### Crystals of four elements screened for elastic constant C11

Which of 13 crystals of four elements has an elastic constant C11 of 75 GPa, within 10 GPa? The elastic constant C11 is calculated with MACE-MPA-0+D3(BJ) in MACE 0.3.16, one candidate at a time. Below are the candidates with their formation energy, taken from earlier calculations.

```
candidate,structure,formation energy (eV/atom)
Al4As2PN,I-4,-0.6243
BaSrHf2O6,Fm-3m,-3.6147
Zn3Cd3Se5S,P3m1,-0.6367
ZrHfGe2O8,I-4m2,-2.7760
Si4BiSb3O14,R-3m,-2.0853
TaAg3Sb2O9,P-3m1,-1.4389
ScAlIn2N4,P-42m,-0.7914
TaNbTl2O6,P4/mmm,-2.2606
MgZnCd2S4,P3m1,-0.9135
Zn3Be2HgS6,P3m1,-0.7682
CaMgPBr,R3m,-1.4168
Au2HgSiTe4,I-42m,0.0065
SrSc2B2O7,R32,-3.1402
```

For crystals of four elements, formation energy and elastic constant C11 mostly move in opposite directions in earlier results. A higher formation energy thus points to a lower elastic constant C11. This rule is limited to crystals of four elements.

1. The first candidate is Zn3Be2HgS6. Its elastic constant C11 comes out at 118 GPa.
2. Too high. Next comes Zn3Cd3Se5S, whose formation energy is higher at -0.6367 eV/atom. Its result is 79 GPa.

The result matches the target within the tolerance. The search ends with this crystal after two runs.